Searching crystals of space group R3m that contain oxygen for a target volume per atom

Among 10 crystals of space group R3m that contain oxygen, we search for one with a volume per atom of 14.6 Å³ within 0.1 Å³. Candidates are computed one by one using PBE in VASP 6.6.1.

Each candidate's mean atomic mass, available beforehand, is tabulated below.

```
candidate	mean atomic mass (u)
ZnAl2O4	26.2
Ga3PO7	32.0
InCuO2	52.6
GaInCdO4	51.6
MgZn3O4	35.6
MgCo4O5	34.0
LiNO3	13.8
HfPbO3	86.7
Mg2Zn2SnO5	37.8
Mn2BiPO6	44.6
```

Within crystals of space group R3m that contain oxygen, previous results link a higher mean atomic mass mostly to a larger volume per atom. The next candidate is chosen with this in mind.

The calculation for Mn2BiPO6 comes first and returns 13.3 Å³. A higher mean atomic mass is needed, and InCuO2 (52.6 u) is calculated next, returning 14.3 Å³. Since the value is too low, HfPbO3 is tried next, having a higher mean atomic mass of 86.7 u. It yields 14.6 Å³. This identifies the crystal sought, which concludes the search.